The aim is to find, among 10 crystals that contain oxygen, one with a minimum direct gap of 2.59 eV to within 0.08 eV. Each candidate is calculated in turn with PBE+D3 in CP2K 2026.2. Earlier calculations already provide the mean nearest-neighbour distance for every candidate, listed here.

```
candidate	mean nearest-neighbour distance (Å)
In2Si2O7 (C2/m)	1.7296
MgZn3O4 (Cm)	1.9917
SnO2 (P6_222)	1.9531
Ba2SbPO6 (Fm-3m)	2.0566
AgBiO2 (P6_3/mmc)	2.1707
MgZnSn2O4 (I4mm)	2.0900
Bi2SO2 (I4/mmm)	2.5168
Ca4B3SbO10 (Cm)	1.6743
GaPO4 (P3_121)	1.6016
AsHO3 (R-3)	1.6235
```

For crystals that contain oxygen, earlier results link a larger mean nearest-neighbour distance to a smaller minimum direct gap in most cases. Candidates are picked with this in mind.

First, Ca4B3SbO10: the result is 3.42 eV. Too high. The next choice is SnO2, whose mean nearest-neighbour distance of 1.9531 Å is larger, and its result is 1.79 eV. Linear estimate from the last two results: a mean nearest-neighbour distance of about 1.8163 Å. The nearest remaining candidate, In2Si2O7 at 1.7296 Å, gives 2.64 eV. The result is close enough to 2.59 eV, and this crystal completes the search.